Searching crystals that contain aluminium for a crystal of given formation energy

Among 10 crystals that contain aluminium, find one with a formation energy of −0.1144 eV/atom (tolerance 0.0200 eV/atom). Calculations: PET-OMat-S in UPET, one candidate per run. Each candidate's mean nearest-neighbour distance, from earlier calculations:

```
candidate,structure,mean nearest-neighbour distance (Å)
AlGa2P3,Cc,2.3808
AlGa4Sb3As2,R3m,2.5714
InAlSb2,I-42d,2.7453
Al2Ga4As5N,Pm,2.2961
Al5B2N7,R3m,1.7543
Al4Sb3P,R3m,2.5739
Al2InN3,I4/mmm,2.0306
TiAl5WMo,P4/mmm,2.7225
Cr2AlC,P6_3/mmc,2.1372
Al2NiAgSn2,P-6m2,2.6604
```

Among crystals that contain aluminium, those with a larger mean nearest-neighbour distance have mostly had a higher formation energy in earlier results. That guides which candidate to try. First candidate AlGa2P3, result −0.4846 eV/atom. Too low. A larger mean nearest-neighbour distance should help, so the next candidate is InAlSb2, with a mean nearest-neighbour distance of 2.7453 Å. It gives −0.1250 eV/atom. It matches −0.1144 eV/atom, which ends the search after two runs.